A target volume per atom of 18.6 Å³ for TaNbAs2P2 (Cm), within 0.1 Å³, is approached by varying the share of P replaced by Sb, with each run computed using PBEsol in VASP 6.6.1. No settings other than 0, 25, 50, 75 and 100 % were available for the calculations.

The first run, at 100 %, gives 19.9 Å³. The value from the first run at an extreme setting was found to be too high, which left settings on one side only. 75 % was taken next and gave 19.0 Å³.

The previous step brought the value closer to the target without reaching it. Continuing to 50 % gives 18.4 Å³. No setting meets the tolerance. The neighbouring settings 50 % and 75 % give results either side of the target of 18.6 Å³, but neither lies close enough. The nearer is 50 %, with 18.4 Å³, and a straight line between the two results reaches 18.6 Å³ at about 58 %.

A complete list of the runs, in order of execution, is provided in the following table.

| share replaced (%) | volume per atom (Å³) |
|---|---|
| 100 | 19.9 |
| 75 | 19.0 |
| 50 | 18.4 |